**Finding the biaxial strain in the (0001) plane that gives Hf2TiSe5S (P3m1) a target minimum direct gap**

At which biaxial strain in the (0001) plane does the minimum direct gap of Hf2TiSe5S (P3m1) reach 0.92 eV, within 0.01 eV? We answer this with HSE06+D3 calculations in VASP. The choice of setting is limited to 0, +0.5, +1 and +1.5 %.

A first calculation at 0 % yields 0.83 eV. The first run used a setting at one end of the range. Its result was too low. Only settings on one side remain, so the next run uses +1 %. It gives 0.89 eV.

A straight line through the last two runs reaches the target at about +1.50 %. The nearest available setting is +1.5 %. It gives 0.92 eV. This value is within the tolerance of the target. The search took three runs in total.

The following table gives every run in sequence.

| strain (%) | minimum direct gap (eV) |
|---|---|
| 0 | 0.83 |
| 1 | 0.89 |
| 1.5 | 0.92 |